Using PBEsol in GPAW, we determine the strain along [100] under uniaxial stress at which CdGeP2 (I-42d) attains a minimum direct gap of 0.778 eV, to within 0.004 eV. We compute this quantity only at -1.5, -0.75, 0, +0.75 and +1.5 %.

At 0 %, the calculation yields 0.802 eV. Being too high, this result needs a second run to indicate the direction. At -1.5 %, we obtain 0.840 eV. A linear estimate from the last two runs puts the target near +0.95 %, so we run at +0.75 %, the closest available setting, and obtain 0.780 eV. With this value inside the tolerance around the target of 0.778 eV, the search concludes.

The table below lists all runs described above in the order in which we performed them.

| strain (%) | minimum direct gap (eV) |
|---|---|
| 0 | 0.802 |
| -1.5 | 0.840 |
| 0.75 | 0.780 |